I am looking for a crystal among 10 crystals that contain silicon whose transverse speed of sound is 2.730 km/s, within 0.050 km/s. Each candidate is calculated in turn with SevenNet-0 in SevenNet. Earlier calculations provide the mean nearest-neighbour distance for all candidates, listed here.

```
candidate          mean nearest-neighbour distance (Å)
Co8Si3Ge5 (R3)                                    2.34
SiGeSn2O8 (I-4m2)                                 1.78
Si7Ge4Sn (Cm)                                     2.41
Hf2Nb2SiN5 (Immm)                                 2.12
Hf2SiN4 (Cc)                                      1.88
W2MoSi6 (Fmmm)                                    2.61
Si5SnC6 (C2)                                      1.92
LuScSi2O7 (C2/c)                                  1.73
Hf2SiGeO8 (C2/m)                                  1.88
WSiGe (I4mm)                                      2.66
```

For crystals that contain silicon, earlier results suggest that a larger mean nearest-neighbour distance mostly goes with a lower transverse speed of sound, and the choice of candidates follows this.

Starting with WSiGe, the transverse speed of sound is 2.251 km/s. The result is below the target. I turn to a crystal with a smaller mean nearest-neighbour distance, Si7Ge4Sn (2.41 Å), which gives 2.905 km/s. That is too high, so the next candidate should have a larger mean nearest-neighbour distance: W2MoSi6, with 2.61 Å. It gives 2.706 km/s. With this, the crystal that meets the target of 2.730 km/s is found, and the search ends.